The goal is the pressure at which TiNbV2O8 (P2/m) has a density of 4.988 g/cm³, to within 0.010 g/cm³. Each run uses PBEsol in GPAW 26.7.0. Runs are possible only at 0, 2.5, 5 and 7.5 GPa.

We start at 0 GPa and get 4.900 g/cm³. So far the result is too low. We know that pressure raises the density. That points to 5 GPa, which gives 5.008 g/cm³. The runs at 0 GPa and 5 GPa lie on either side of the target. A run at 2.5 GPa, between them, gives 4.955 g/cm³. The search ends without a match. The target, 4.988 g/cm³, lies between the results for 2.5 GPa and 5 GPa, and both miss the tolerance. Closest: 5 GPa, giving 5.008 g/cm³. Linear interpolation puts the target near 4.1 GPa.